At what thickness of a hydrogen-capped film with (110) faces would the electron affinity of SiGe (zinc blende) reach 2.897 eV, within 0.030 eV? Calculations with PW91 in Quantum ESPRESSO 7.5 were used to find out. The structures used here had first been relaxed with PBEsol. Only a fixed set of settings was available for the simulations: 3.9, 5.9, 7.8 and 9.8 Å.

A first calculation at 9.8 Å yielded 3.487 eV. An extreme setting opened the search and produced a value above the target. The next step therefore went the only way left, to 5.9 Å, where the result was 3.227 eV. That step went the right way but not far enough, so the next run was at 3.9 Å, further on. It gave 2.878 eV. The search stopped at 3.9 Å, where the value of 2.878 eV met the target. It had taken three runs.